## How the biaxial strain in the (11-20) plane controls the in-plane stress of NiSe (NiAs type)

For NiSe (NiAs type), where does the in-plane stress hit -3.05 GPa, to within 0.40 GPa, as we vary the biaxial strain in the (11-20) plane? We find out with LDA in VASP. What we have to work with is a fixed set of settings, namely -2, -1, +1 and +2 %.

Beginning at -1 %, the result is -1.80 GPa. The value so far is too high, and since more stretching needs more tensile stress, the next setting to try is -2 %, which gives -3.79 GPa. So -2 % and -1 % sit next to each other in the list of settings, and the target, -3.05 GPa, falls between their results, yet neither is close enough. The best we can do is -2 %, which gives -3.79 GPa. Drawing a straight line between the two results, the target would be reached at about -1.6 %.